Target minimum optical phonon frequency of Al2PN (R3m): search over the strain along [0001] under uniaxial stress

The minimum optical phonon frequency of Al2PN (R3m) is to be brought to 155 cm⁻¹, within 1 cm⁻¹, by choosing the strain along [0001] under uniaxial stress. Calculations use PET-OMat-S+D3(BJ) in UPET 0.3.1. Only the settings -2.25, -1.5, -0.75 and 0 % are available for calculation.

The first run, at 0 %, gives 160 cm⁻¹. A value that is too high at the end of the range leaves only one direction open. This was the case for the first run. The next run used −1.5 %. The calculation gave 148 cm⁻¹. A linear estimate from the last two runs places the target near −0.62 %. The run at −0.75 %, the nearest available setting, gives 155 cm⁻¹. The target is met within the tolerance. The search ends with this run.